Our task is to find the strain along [0001] under uniaxial stress at which LaYAl2O6 (R32) has a uniaxial stress of −3.27 GPa, within 0.70 GPa. Calculations with PBE, run in Quantum ESPRESSO, will answer it. We can carry out runs at -2, -1, +1 and +2 % and at no other settings.

The search opens with a run at −2 %, which gives −6.83 GPa. So far the value is too low. Physics gives a clear hint here: more stretching needs more tensile stress. Following that hint, we move to +1 % and obtain 3.19 GPa.

By a straight-line estimate from the two latest runs, we need about −0.9 %. The closest setting is −1 %, which gives −3.34 GPa. This meets the tolerance, and no further runs are needed.